**Finding a crystal with a given ionisation energy among films that contain tellurium**

Which of 11 films that contain tellurium has an ionisation energy of 5.306 eV, within 0.060 eV? The ionisation energy is calculated for one candidate at a time with PBE in VASP 6.6.1. From earlier calculations, the candidates have the following mean nearest-neighbour distances:

```
candidate	crystal structure	film	mean nearest-neighbour distance (Å)
Zn4CdTeS4(010)	R3m	6.0 Å	2.3557
ZnTe(11-20)	wurtzite	6.5 Å	2.6192
CsLiTeO4(100)	I-4	9.1 Å	2.0201
CdHgTeSe(11-20)	R3m	6.8 Å	2.7029
MgTe(10-10)	wurtzite	4.0 Å	2.7402
Cd3TeSe2(11-20)	P3m1	9.0 Å	2.6677
PbTe(110)	rock salt	9.3 Å	3.0793
Mg2TeS(10-10)	–	7 Å, S at the surface	2.7613
Zn3TeSeS(11-20)	P3m1	4.1 Å	2.3730
HgWTeO6(100)	P-42_1m	10.6 Å	1.8902
Te5Se(100)	P2	5.8 Å	2.7700
```

Among films that contain tellurium, a larger mean nearest-neighbour distance has mostly gone with a lower ionisation energy in earlier results, and the search uses this. The search starts with MgTe(10-10), which yields 5.811 eV. The last result is above the target, so PbTe(110) follows, whose mean nearest-neighbour distance of 3.0793 Å is larger. It yields 4.790 eV. A linear estimate from the last two results places the target near a mean nearest-neighbour distance of 2.9079 Å. The closest candidate left is Te5Se(100), at 2.7700 Å, which yields 5.301 eV. This crystal is the match, and the search concludes.